The aim is to find, among 9 crystals that contain indium, a crystal with a band gap of 4.43 eV, to within 0.10 eV. Each candidate is calculated in turn with PBEsol0 in VASP. The crystal structures were relaxed beforehand with r2SCAN. For guidance, here is the mean atomic mass of each candidate, known beforehand.

```
candidate	structure	mean atomic mass (u)
InCu7O4	C2/m	52
InCuTe2	I-42d	108
AlGaIn2As4	Cm	78
GaIn4As5	Imm2	90
Sc5InN6	P4/mmm	35
Al3InN4	P-43m	31
LuInO3	R-3	68
InAlSb2	P3m1	96
AgInTe2	I-42d	119
```

Guide for the choice: in earlier results for crystals that contain indium, crystals with a higher mean atomic mass have mostly had a smaller band gap.

1. First, GaIn4As5: 0.88 eV.
2. That is too low, so I turn to a crystal with a lower mean atomic mass: Al3InN4, at 31 u. It gives 4.43 eV.

It matches the target of 4.43 eV, and I stop after two runs.